What biaxial strain in the (001) plane brings the volume per atom of CoPt7 (Fm-3m) to 14.787 Å³? We accept anything within 0.020 Å³ and find it with MEAM calculations in LAMMPS. Keep in mind that runs are possible only at -2, -1, 0, +1 and +2 %, and at no other setting.

We begin at 0 %, which gives 14.710 Å³. Here the physics tells us where to go: stretching a crystal usually gives it more volume. Our value is too low, so we step to +1 % and get 14.792 Å³. So +1 % does it, with 14.792 Å³. We got there in two runs.